To determine the strain along [11-20] under uniaxial stress at which Ba2SrTi3O9 (P-3m1) attains a minimum direct gap of 1.926 eV, within 0.009 eV, a series of vdW-DF2 calculations was carried out in SIESTA 5.4.2. The underlying structures are those obtained from an earlier relaxation with PBE. Calculations are available only at -3, -2, -1 and 0 %, so the search is confined to these settings.

The first calculation, at 0 %, gives 1.970 eV. With the first run placed at one end of the range of settings and its result too high, the remaining candidates all lay on one side, and the following run, at -1 %, gave 1.922 eV. This is close enough to the target of 1.926 eV, and the search ended after two runs. The runs suggest, on interpolation, that exactly 1.926 eV is reached at about -0.92 %.